At which pressure does the longitudinal speed of sound of TaC (rock salt) come to 6.020 km/s, within 0.008 km/s? This was determined from PET-OMAD-S calculations in UPET 0.3.1. Only the settings 0, 2, 4, 6 and 8 GPa are accessible in the present set of runs.

At 0 GPa, the initial calculation yields 5.934 km/s. 2 GPa was tried next, because the first run, made at the end of the range of settings, gave a value that was too low and left candidates on one side only. It gave 5.981 km/s. The linear estimate from the last two runs is about 3.7 GPa. Choosing the nearest setting, 4 GPa, gives 6.022 km/s. The result agrees with the target of 6.020 km/s within the tolerance, so the search stopped here.